We look for the pressure at which NbMoN2 (P3m1) has a mean nearest-neighbour distance of 1.971 Å. A deviation of up to 0.002 Å is accepted. Each run is a MACE-MPA-0 calculation with MACE. Only the settings 0, 2, 4 and 8 GPa are available for runs.

At 0 GPa, the first calculation gives 1.980 Å. The last result is too high. The relevant physics is that pressure usually brings the atoms closer together. 2 GPa lies on the side this suggests. Its result is 1.971 Å. That is within the tolerance of the target. The search ends here.